## Reaching a target mean nearest-neighbour distance in TiSi (Pnma) by varying the thickness of a film with (100) faces

This study searches for the thickness of a film with (100) faces that brings the mean nearest-neighbour distance of TiSi (Pnma) to 2.4511 Å, to within 0.0010 Å, using PBEsol calculations in GPAW. Only the settings 6.5, 9.7, 12.9 and 16.1 Å were available for the runs.

A first calculation at 16.1 Å returns 2.4551 Å.

The opening run sat at one end of the available settings, and the value it produced was too high. The remaining candidates all lie on one side, so 12.9 Å comes next. Its result is 2.4512 Å.

Since this falls within the tolerance, the search is finished.